Using GFN1-xTB in tblite, we look for the biaxial strain in its plane at which WMoSe2S2 (single layer) reaches a mean nearest-neighbour distance of 2.4821 Å, allowing 0.0010 Å either way. The available settings are 0, +0.8, +1.6 and +3.2 %, and no others can be run.

We start at +0.8 % and get 2.4648 Å.

Given that stretching a crystal usually moves its atoms apart, and with the last value too low, the search moves on to +1.6 %. That run gives 2.4701 Å.

A linear estimate from the last two runs gives about +3.41 %. The nearest setting we can use is +3.2 %, and it gives 2.4815 Å.

This is close enough to the target of 2.4821 Å, which ends the search after three runs.